Search for the biaxial strain in the (001) plane that brings the volume per atom of NbCo4Mo (F-43m) to 12.288 Å³, within 0.010 Å³. The values are calculated with SevenNet-0 in SevenNet 0.13.0. Only the following settings are available: -3.6, -2.4, -1.2 and 0 %.

Start at 0 %. Result: 12.481 Å³.

Because stretching a crystal usually gives it more volume and the current value is too high, the next setting to try is −2.4 %. This yields 12.281 Å³.

That meets the tolerance, and the search stops after two runs.

The runs, interpolated, place exactly 12.288 Å³ near −2.32 %.